# Finding a crystal with a wanted band gap among sheets that contain iodine

Using rev-vdW-DF2 in VASP 6.6.1, I calculated the band gap for one candidate at a time, to find which of 14 sheets that contain iodine reaches 0.9 eV within 0.1 eV. As a starting point, here are the mean nearest-neighbour distances of the candidates from earlier calculations.

| candidate | form | mean nearest-neighbour distance (Å) |
|---|---|---|
| MnI2 | single layer | 2.8904 |
| NiIBr | 4 layers | 2.6167 |
| TlAuI4 | 2 layers | 2.8092 |
| NiPbI4 | single layer | 2.8629 |
| NiI2 | 3 layers | 2.7210 |
| GeI2 | single layer | 3.0182 |
| Ag2IBr | 3 layers | 2.7836 |
| NiICl | 2 layers | 2.5339 |
| GeSnPI | single layer | 2.6482 |
| LuTlPI | turned 180°, Tl over Lu | 2.8616 |
| Fe2AsI | 3 layers | 2.4821 |
| CoNiAsI | single layer | 2.3344 |
| TiMnI6 | 2 layers | 2.7664 |
| PbI2 | 2 layers | 3.2452 |

To choose the next candidate, I relied on earlier results for sheets that contain iodine: those with a larger mean nearest-neighbour distance mostly show a larger band gap.

The search began with TiMnI6, which gave 0.3 eV.

Since this falls short of the target, I turned to a crystal with a larger mean nearest-neighbour distance, namely MnI2 (2.8904 Å), and obtained 0.9 eV.

This is the crystal sought. The search took two runs in total.